Target: a strain normal to the plane of -1.056 % for YSc2GaN4 (P4/mmm), within 0.100 %. Setting varied: biaxial strain in the (001) plane. Method: PBE in VASP. Keep in mind that the calculations are available at -1.5, -0.75, +0.75 and +1.5 % and at no other settings.

At +0.75 %, the result is -0.509 %. The current value is too high, and a crystal that is stretched in a plane usually gets thinner across it. This points to +1.5 % as the next setting. The run gives -0.994 %. This falls inside the tolerance, so no further runs are needed. In total the search took two runs.